We searched for the biaxial strain in the (001) plane that brought the density of TiAlNi2 (Heusler) to 6.310 g/cm³, within 0.003 g/cm³, using MACE-MPA-0 calculations in MACE. Runs were limited to -1.6, -0.8, 0, +0.8 and +1.6 %, and the answer was sought among these settings only.

The first run, at 0 %, gave 6.279 g/cm³.

Because stretching a crystal usually lowers its density, a value that was too low pointed towards -0.8 %. The run at -0.8 % gave 6.302 g/cm³.

The change was in the right direction but too small, so we went on to -1.6 % and obtained 6.319 g/cm³.

The results for -1.6 % and -0.8 % lay on opposite sides of 6.310 g/cm³, and these two settings are next to each other in the list, so no further setting was left to try. Neither result was within the tolerance. The closest was -0.8 %, giving 6.302 g/cm³, and a straight-line estimate between them came to about -1.18 %.